# Finding the right biaxial strain in the (001) plane for the mean nearest-neighbour distance of SnO2 (rutile)

We looked for the biaxial strain in the (001) plane that brings the mean nearest-neighbour distance of SnO2 (rutile) to 2.02 Å, with a tolerance of 0.01 Å, using MACE-MPA-0+D3(BJ) in MACE 0.3.16. The calculations could be done at -3, -2, -1 and 0 % only.

The run at 0 % comes out at 2.07 Å. Since stretching a crystal usually moves its atoms apart and our value was too high, it made sense to try -2 % next. That run gave 2.04 Å. Drawing a straight line through the last two results puts the target near -3.3 %, so we ran the closest available setting, -3 %, and got 2.02 Å. That lies within the tolerance of the target, so no more runs are needed.